Which strain along [1-100] under uniaxial stress gives AlInP2 (P3m1) a minimum direct gap of 1.24 eV, within 0.01 eV? This is found by calculation, with PBEsol in VASP. The available settings are 0, +1, +2 and +3 %, and no others.

First run at 0 %: the result is 1.29 eV.

The first run used the setting at one end of the range, and its value was too high. Only settings on one side remain, so +1 % is next. It gives 1.24 eV. This lies close enough to the target of 1.24 eV, and the search stops after two runs.